Using VASP 6.6.1 with PBE, I determine at which biaxial strain in the (001) plane the density of VPtIrRe (Pmm2) is 18.705 g/cm³, to within 0.050 g/cm³. The protocol allows runs at -4.5, -3, -1.5 and 0 % and at no other settings.

Run 1 is at 0 %. It gives 17.986 g/cm³. The last run left the value too low. Given that stretching a crystal usually lowers its density, the next setting should be -1.5 %. With it I get 18.351 g/cm³. A straight line through the last two runs reaches the target at about -3.0 %. The nearest available setting is -3 %, which gives 18.708 g/cm³. This is within the tolerance, so I stop here.

The table below lists all runs described above, in the order in which I made them.

| strain (%) | density (g/cm³) |
|---|---|
| 0 | 17.986 |
| -1.5 | 18.351 |
| -3 | 18.708 |